# Searching crystals that contain tin for a target minimum direct gap

We look for a crystal among 15 crystals that contain tin with a minimum direct gap of 1.9 eV. A result within 0.1 eV counts. Each candidate is calculated on its own with G0W0@PBEsol in VASP 6.6.1. The structures used here come from an earlier relaxation with rev-vdW-DF2.

For each candidate, the mean atomic mass is known in advance. The values are listed here.

| candidate | structure | mean atomic mass (u) |
|---|---|---|
| GeSnS2 | P2_1/m | 63.9 |
| GeSnO2 | P4mm | 55.8 |
| SnSe | Pnma | 98.8 |
| SnPbSeS | Pm | 109.2 |
| GeSnSe2 | P2_1/m | 87.3 |
| BaSn3O4 | Cm | 69.7 |
| Sn4TeSeS2 | Pm | 93.2 |
| ZnGeSn2O4 | Cm | 54.9 |
| PtSnS4 | P3m1 | 73.7 |
| Ge3SnSe4 | Pm | 81.6 |
| GeSnSe2 | Pmc2_1 | 87.3 |
| GeSnSeS | Pm | 75.6 |
| Sn2AsF | Pmn2_1 | 82.8 |
| MgSnS2 | P4mm | 51.8 |
| CdSnO2 | Cm | 65.8 |

Earlier results for crystals that contain tin show a trend. Those with a higher mean atomic mass mostly have a smaller minimum direct gap. I used this to choose the next candidate. First we calculate SnSe. It gives 0.9 eV. The value is too low, so the next crystal needs a lower mean atomic mass. We try BaSn3O4 (69.7 u) and get 1.2 eV. The result is below the target. The next candidate should have a lower mean atomic mass. We choose ZnGeSn2O4, at 54.9 u. It gives 2.0 eV. The value is close enough to 1.9 eV. This crystal is the answer.